At which pressure does the volume per atom of ZnSnO2 (P4mm) come to 14.85 Å³, within 0.10 Å³? Calculations with PBE+D3(BJ) in VASP answer this. The data set covers 0, 2, 4 and 6 GPa and no intermediate settings.

A first calculation at 0 GPa yields 16.77 Å³.

The value so far is too high. Since pressure lowers the volume per atom, the next run uses 4 GPa, which gives 14.83 Å³. With the target of 14.85 Å³ met within the tolerance, the search ends.